Question: at which share of Mg replaced by Ba does the lattice parameter a of MgS (rock salt) reach 6.2262 Å, within 0.0600 Å? I answer it with PBE calculations in Quantum ESPRESSO 7.5. Runs are possible at 0, 25, 50, 75 and 100 % only, so I have to work with those points.

First run at 25 %: 5.6958 Å. This falls short of the target. I do not yet know the direction, so the second run is at 75 %. Result: 6.2514 Å. That is inside the tolerance, and I need no further runs. Interpolated between the runs, the value would be exactly 6.2262 Å at roughly 72.7 %.